## Screening crystals that contain sulfur by their density

Among 12 crystals that contain sulfur, one is sought whose density is 10.04 g/cm³ within 0.20 g/cm³. Calculations with PET-MAD-S 1.6+D3(BJ) in UPET 0.3.1 are run on one candidate after another. The mean atomic mass of each candidate is known in advance and listed here.

| candidate | structure | mean atomic mass (u) |
|---|---|---|
| Sb2TeSeS | P2/m | 96.4 |
| ZrHf3S8 | P2/m | 73.6 |
| IrSbS | Pmn2_1 | 115.3 |
| WSeS | C2/m | 98.3 |
| Zn2TeS | P-4m2 | 72.6 |
| In3Se2S | Cm | 89.1 |
| Ga12Te9SeS2 | P31m | 88.7 |
| MgPbSeS | P-6m2 | 85.6 |
| WTeS | R3m | 114.5 |
| Mo4TeSe2S5 | Pm | 69.1 |
| HfPtSe2S2 | Cm | 99.3 |
| MgCd7Te2Se2S4 | Pm | 84.5 |

The choice is guided by earlier results for crystals that contain sulfur. There, crystals with a higher mean atomic mass mostly had a higher density. For Sb2TeSeS, the first candidate, the calculation gives 5.75 g/cm³. That is too low, so next is a crystal with a higher mean atomic mass. This is IrSbS, at 115.3 u, and it gives 9.98 g/cm³. Found it after two runs. The search ends.